**A search among crystals of three elements for a given Debye temperature**

Among 8 crystals of three elements, the target is a Debye temperature of 625.7 K to within 10.0 K. Calculations use MACE-MPA-0 in MACE 0.3.16 and treat one candidate at a time. Earlier calculations already provide the mean nearest-neighbour distance for each candidate. These values are:

| candidate | structure | mean nearest-neighbour distance (Å) |
|---|---|---|
| NiHgF3 | cubic perovskite | 2.204 |
| NiCu3Ru2 | P-3m1 | 2.565 |
| Co2PdPt | C2/m | 2.644 |
| ScIn3O6 | P-3m1 | 2.145 |
| MgSi2B2 | Pnnm | 2.106 |
| Zr3VN4 | Cmmm | 2.233 |
| LuYHg6 | R-3m | 3.087 |
| Nb2Co3Pt3 | P-4m2 | 2.693 |

Earlier results for crystals of three elements show that those with a larger mean nearest-neighbour distance mostly have a lower Debye temperature. This guides the choice of candidates. The first candidate is Zr3VN4, with a Debye temperature of 593.4 K. Too low. Next is ScIn3O6, whose mean nearest-neighbour distance is smaller at 2.145 Å. Result: 407.2 K. Against expectation, ScIn3O6 moves the result away from the target. The mean nearest-neighbour distance is therefore not the only factor, and further candidates follow. Since the value is below the target, the next candidate has a smaller mean nearest-neighbour distance: MgSi2B2 at 2.106 Å, giving 619.9 K. The search therefore ends: this is the crystal sought.